The question here is which pressure gives TaSe5 (Cmcm) a lattice parameter a of 3.4647 Å, to within 0.0040 Å. Calculations with r2SCAN+D3(BJ), run in the unnamed plane-wave code, are used to answer it. Within this protocol, a run can be made at each of 0, 1.5, 3 and 4.5 GPa, and at no setting outside this list.

We begin at 0 GPa, which yields 3.5168 Å. So far the result is too high. It is known that pressure usually shortens the lattice parameters. The search therefore continues with 1.5 GPa, and the calculation returns 3.4914 Å. A linear estimate from the last two points puts the target near 3.1 GPa, so the run is made at 3 GPa, the closest setting available, and gives 3.4674 Å. That is within the tolerance, and no further run is needed.